# Worked example: the strain along [0001] under uniaxial stress at which LiGa2AgO4 (P3m1) reaches a given uniaxial stress

We wish to know the strain along [0001] under uniaxial stress at which the uniaxial stress of LiGa2AgO4 (P3m1) comes to -1.22 GPa, give or take 0.30 GPa. Calculations with PET-OMAD-S+D3(BJ), carried out in UPET, will settle the question. Only the settings -2.4, -1.2, +1.2 and +2.4 % can be computed. Intermediate values are not available.

The first run, at +2.4 %, gives 3.09 GPa.

Our value is too high at this stage. Since more stretching needs more tensile stress, the next setting to try is -1.2 %, and it gives -1.34 GPa.

This meets the target of -1.22 GPa within the tolerance, and the search ends after two runs.

Interpolated between the runs, the setting for exactly -1.22 GPa comes out at about -1.10 %.